### Finding the share of Sc replaced by Ga at which Sc2GeO5 (C2/c) reaches a given formation energy

The formation energy of Sc2GeO5 (C2/c) depends on the share of Sc replaced by Ga. We seek the setting that gives -3.108 eV/atom, within 0.060 eV/atom, using calculations with r2SCAN in the unnamed plane-wave code. Calculations are available only at the following settings: 0, 33.3, 41.7, 91.7 and 100 %.

We begin at 41.7 %, which yields -2.608 eV/atom.

Because the value is too high and its dependence on the setting is not yet known, a second run follows at 33.3 %. It gives -2.716 eV/atom.

A straight line through the last two runs reaches the target at about 2.8 %. The nearest available setting is 0 %, which gives -3.128 eV/atom.

The value -3.128 eV/atom, found at 0 %, satisfies the condition, and the search is complete after three runs.